**Which of the germanium-doped crystals has the maximum gap near the Fermi level we need**

Out of 14 germanium-doped crystals, we want the one with a maximum gap near the Fermi level of 5.518 eV within 0.100 eV. The maximum gap near the Fermi level comes from r2SCAN calculations in VASP 6.6.1, done candidate by candidate.

Before starting, it helps to have the distance to the site's neighbours of each candidate at hand. These values come from earlier calculations:

| candidate | crystal structure | defect | mean distance to neighbours (Å) |
|---|---|---|---|
| In3AsP2 | Pmm2 | Ge-doped, cell of 24 atoms | 2.612 |
| SrBi2O6 | P-31m | Ge-doped, cell of 27 atoms | 1.907 |
| Al2Ga2P3N | C2 | Ge-doped, cell of 32 atoms | 2.382 |
| BP | zinc blende | Ge-doped, cell of 32 atoms | 2.056 |
| AlGa5Sb2As4 | Cm | Ge-doped, cell of 24 atoms | 2.558 |
| TlS | I4/mcm | Ge-doped, cell of 32 atoms | 2.244 |
| Li2SiO3 | Cmc2_1 | Ge-doped, cell of 36 atoms | 1.760 |
| GaPbBO4 | Pnma | Ge-doped, cell of 28 atoms | 1.917 |
| AlIn2As3 | Imm2 | Ge-doped, cell of 30 atoms | 2.516 |
| GaInCu2O4 | P-3m1 | Ge-doped, cell of 32 atoms | 2.017 |
| Sb4Te5Se | P-1 | Ge-doped, cell of 30 atoms | 2.996 |
| Zr3Si3N8 | R3 | Ge-doped, cell of 28 atoms | 2.379 |
| CaBi2O4 | Imma | Ge-doped, cell of 28 atoms | 1.802 |
| In3CuP2Te2 | P-4m2 | Ge-doped, cell of 32 atoms | 2.582 |

For germanium-doped crystals, earlier results show a maximum gap near the Fermi level that is mostly smaller where the distance to the site's neighbours is larger. We let this guide which candidate to try.

1. We start with Ge-doped CaBi2O4, which gives 2.082 eV.
2. To bring the value up we choose a smaller distance to the site's neighbours: Ge-doped Li2SiO3 has 1.760 Å and gives 5.536 eV.

That meets the target of 5.518 eV within the tolerance, and the search stops here.